To identify a crystal with a band gap of 1.0 eV (tolerance 0.1 eV) among 11 crystals that contain tin, vdW-DF-cx calculations were run in SIESTA for one candidate at a time. These calculations were performed on structures previously relaxed with PBEsol. The mean atomic mass was already known for every candidate and is listed below.

| candidate | structure | mean atomic mass (u) |
|---|---|---|
| SnO2 | Pbca | 50.2 |
| BeSnO2 | I-42d | 39.9 |
| HfSnO4 | P-4m2 | 60.2 |
| Si4Ge5Sn | Imm2 | 59.4 |
| Cu2HgSnTe4 | Fmm2 | 119.6 |
| SrZr2SnO6 | P4/mmm | 48.5 |
| Sr2ZrSnO6 | P4/mmm | 48.1 |
| Ni3Sn2Sb2 | C2/m | 93.9 |
| NbFe6Sn6 | P6/mmm | 87.7 |
| Cs2Sn2Br3Cl3 | P4mm | 84.9 |
| ScNi2Sn | Heusler | 70.3 |

Earlier results for crystals that contain tin showed that those with a higher mean atomic mass mostly had a smaller band gap. This guided the choice of candidates.

A first calculation for ScNi2Sn yielded a band gap of 0.0 eV.

The value was below the target. A crystal with a lower mean atomic mass, SnO2 at 50.2 u, was calculated next and yielded 1.0 eV.

This matched the target of 1.0 eV within the tolerance, so this crystal was the one being looked for.